### Screening of crystals that contain chromium for a target maximum zone-centre phonon frequency without LO shift

The task is to find, among 11 crystals that contain chromium, one with a maximum zone-centre phonon frequency without LO shift of 715.55 cm⁻¹ within 20.00 cm⁻¹. Candidates are calculated one by one with SevenNet-l3i5 in SevenNet.

The table lists the known mean atomic mass of every candidate.

| candidate | structure | mean atomic mass (u) |
|---|---|---|
| Ba2HfCrO6 | P4/mmm | 60 |
| TiCr4CN4 | P3m1 | 32 |
| CrAlWN3 | R32 | 51 |
| Cr2GeO4 | spinel | 34 |
| VCrN2 | P4/mmm | 33 |
| Cr3B2 | P4/mbm | 36 |
| MnCrAs2 | P-3m1 | 64 |
| V4CrN5 | I4/m | 33 |
| CrMo3N4 | P-3m1 | 49 |
| CrW3MoN5 | P3m1 | 77 |
| Cr3Fe3Ge2 | Amm2 | 59 |

For crystals that contain chromium, earlier results link a higher mean atomic mass to a lower maximum zone-centre phonon frequency without LO shift in most cases. The choice of the next candidate follows this trend.

The first candidate is MnCrAs2, with a maximum zone-centre phonon frequency without LO shift of 218.58 cm⁻¹. Too low, so the search moves to a lower mean atomic mass. The choice is TiCr4CN4, with 32 u, which gives 812.54 cm⁻¹. A linear estimate from the last two results points to a mean atomic mass of about 37 u. The closest remaining candidate is Cr3B2, at 36 u, which gives 716.20 cm⁻¹. Its result meets the target of 715.55 cm⁻¹ within the tolerance, and the search among the crystals ends.